To see where the density of WMoO6 (Pm) comes to 6.00 g/cm³ within 0.01 g/cm³, I varied the biaxial strain in the (001) plane and calculated each case with rev-vdW-DF2 in VASP. The settings available to me are 0, +1.2, +2.4 and +3.6 %, and nothing in between.

I started at +2.4 % and got 6.05 g/cm³.

The last result was too high, and since stretching a crystal usually lowers its density, +3.6 % was the sensible next setting. That run gave 6.00 g/cm³.

This meets the target of 6.00 g/cm³ within the tolerance, and I ended the search after two runs.